The question is which of 15 crystals of space group R3m has a minimum optical phonon frequency of 55 cm⁻¹, within 3 cm⁻¹. I calculated the minimum optical phonon frequency with PET-OMat-S in UPET 0.3.1, one candidate at a time. Here is the bulk modulus for each candidate, taken from earlier calculations:

```
candidate    bulk modulus (GPa)
Ti6VC2N5                  264.6
In7AsP6                    56.7
MgZn3Cd3Se7                47.9
Sc3AlInN5                 195.0
Zn5TeSeS3                  58.0
CoCuAg2                   116.5
AlNiCu3                   140.8
Y2Sc4AlN7                 183.1
CdHgS2                     51.1
In4SbAsP2                  46.8
Ge2Sn3C9                  112.3
AlHgSbS                    43.3
WMoGe                     161.5
Ta3VWC5                   319.2
Al5NiRu                   111.8
```

What helps here is that, in earlier results for crystals of space group R3m, a higher bulk modulus has mostly come with a higher minimum optical phonon frequency. So the bulk modulus can guide which one to check. The first calculation is for Ta3VWC5. It gives 64 cm⁻¹. Too high. Moving to a lower bulk modulus, the next candidate is Sc3AlInN5 (195.0 GPa), which gives 95 cm⁻¹. Sc3AlInN5 went in the opposite direction to what the bulk modulus suggested, so the bulk modulus is only a rough guide. Since the result is above the target, I picked a crystal with a lower bulk modulus, Zn5TeSeS3 with 58.0 GPa, and got 36 cm⁻¹. Drawing a straight line through the previous two points, the target should be near a bulk modulus of 102.1 GPa. The nearest remaining candidate is Al5NiRu, at 111.8 GPa, which gives 55 cm⁻¹. Al5NiRu meets the target with 55 cm⁻¹, against 55 cm⁻¹, after four runs.